The aim is to find which of 14 films with (100) faces has an ionisation energy of 6.065 eV, to within 0.100 eV. The ionisation energy is calculated for one candidate at a time with HSEsol in VASP. Prior to these calculations, all structures had been relaxed using PBEsol. The band gap of each candidate is known from earlier calculations and is listed below.

| candidate | crystal structure | film | band gap (eV) |
|---|---|---|---|
| TiO2(100) | I4_1/amd | 3.8 Å | 4.20 |
| In4AsPN2(100) | – | 8 Å, As at the surface | 1.59 |
| ZrTiO4(100) | I-4m2 | 5.8 Å | 4.15 |
| GaInP2(100) | Pmn2_1 | 6.0 Å | 1.75 |
| HfO2(100) | – | 7 Å, O at the surface | 5.29 |
| YSc2InN4(100) | I-4m2 | 11.6 Å | 1.93 |
| Zn3Hg3Se4S2(100) | – | 11 Å, S at the surface | 1.77 |
| Si5Ge(100) | Imm2 | 5.8 Å, H-capped | 2.14 |
| AlPS4(100) | I-4 | 5.5 Å | 4.03 |
| MgFeF4(100) | Cmmm | 10.0 Å | 2.25 |
| Sr2Zn2SbAsF2(100) | – | 8 Å, Sb at the surface | 1.09 |
| Pb4TeSe3(100) | C2/m | 21.4 Å | 0.93 |
| Mg2Si2SeO5(100) | – | 12 Å, Se at the surface | 1.80 |
| Ga3SbAs2(100) | I-4m2 | 10.3 Å | 1.15 |

Among films with (100) faces, a larger band gap has mostly gone with a higher ionisation energy in earlier results. This trend is used to choose which candidate to try. Ga3SbAs2(100) is taken first, and its ionisation energy is 5.101 eV. The result lies below the target. The next choice, Si5Ge(100), has a larger band gap of 2.14 eV and gives 5.276 eV. With the value below the target, a candidate with a larger band gap is needed, and MgFeF4(100) (2.25 eV) gives 6.003 eV. The result is within tolerance of the target, which identifies this as the crystal sought.